It is to be determined at which biaxial strain in the (001) plane the maximum zone-centre phonon frequency without LO shift of GaSb (zinc blende) reaches 229.9 cm⁻¹, within 0.5 cm⁻¹. This is answered by calculations with PET-MAD-S 1.6+D3(BJ) in UPET. The available settings are limited to -1, 0, +1 and +2 %, and no runs are possible at other values.

The initial setting is 0 %, for which the calculation gives 227.0 cm⁻¹. With the value too low and the direction unknown, the next run is placed at +2 %, where 220.5 cm⁻¹ is found.

The last two runs are joined by a straight line, which meets the target at roughly -0.9 %. A run at -1 %, the nearest available setting, yields 230.2 cm⁻¹. With this result inside the tolerance, the search is complete after three runs.